## A screen of crystals of space group Pm-3n for a chosen maximum zone-centre phonon frequency without LO shift

The task is to find, among 10 crystals of space group Pm-3n, a crystal with a maximum zone-centre phonon frequency without LO shift of 318.0 cm⁻¹ within 20.0 cm⁻¹. We calculate one candidate after another with PBE, using the unnamed code. The following table shows the volume per atom of the candidates, which earlier calculations provide.

| candidate | volume per atom (Å³) |
|---|---|
| MgNi3O4 | 9.52 |
| Zr3Au | 21.05 |
| Ni3HgO4 | 10.62 |
| Nb3Ir | 17.23 |
| ZnNi3O4 | 9.60 |
| Nb3Au | 17.95 |
| Ta3Au | 17.97 |
| V3Au | 14.44 |
| V3As | 13.23 |
| ZnPd3O4 | 11.87 |

To choose the next candidate, I rely on earlier results for crystals of space group Pm-3n: those with a larger volume per atom mostly have a lower maximum zone-centre phonon frequency without LO shift. We begin the search with Ta3Au. Its maximum zone-centre phonon frequency without LO shift comes out as 208.5 cm⁻¹. With the result below the target, we turn to a smaller volume per atom. The candidate V3Au has a volume per atom of 14.44 Å³ and gives 226.4 cm⁻¹. To raise the result, we look for a crystal with a smaller volume per atom. ZnPd3O4, at 11.87 Å³, gives 583.0 cm⁻¹. The last two results suggest, by a straight line, a volume per atom of about 13.78 Å³ for the target. Among the candidates left, V3As (13.23 Å³) is nearest, and its result is 287.3 cm⁻¹. The search toward the target of 318.0 cm⁻¹ ends without a match. Based on the results and the rule I follow, the volume per atom should lie between 11.87 Å³ and 13.23 Å³, but none of the candidates I have not yet tried falls there. The closest value belongs to V3As: 287.3 cm⁻¹.